YSc2N3 (P-3m1): finding the biaxial strain in the (0001) plane that gives the wanted maximum zone-centre phonon frequency without LO shift

The question here is which biaxial strain in the (0001) plane gives YSc2N3 (P-3m1) a maximum zone-centre phonon frequency without LO shift of 613 cm⁻¹, within 1 cm⁻¹. I calculated it with PBE in VASP 6.6.1. I have -2.4, -1.6, -0.8 and 0 % to choose from when setting up runs, and nothing in between.

The first run, at 0 %, gives 605 cm⁻¹. The next run uses −1.6 % and gives 623 cm⁻¹. I chose it because the first run, made at the extreme setting, gave a result that was too low, so only settings on one side were left. By a straight line through the two latest results the target lies at about −0.71 %. At −0.8 %, the closest available, I get 613 cm⁻¹. The target of 613 cm⁻¹ is met within the tolerance, and the search stops.